# Finding the thickness of a film with (110) faces that gives NaNO2 (Imm2) the wanted band gap

This entry tracks the search for the thickness of a film with (110) faces that brings the band gap of NaNO2 (Imm2) to 2.681 eV, within 0.020 eV, using revTPSS calculations in VASP. All geometries were relaxed with r2SCAN first, and the values here were calculated on those. We only have calculations at 6.1, 9.1, 12.1 and 15.2 Å, so those are the settings to choose from.

At 9.1 Å, the first result is 2.782 eV. This is too high. A single run can't tell us which way to move, so the next run is at 15.2 Å, giving 2.681 eV. That is within the tolerance, so the search stops here.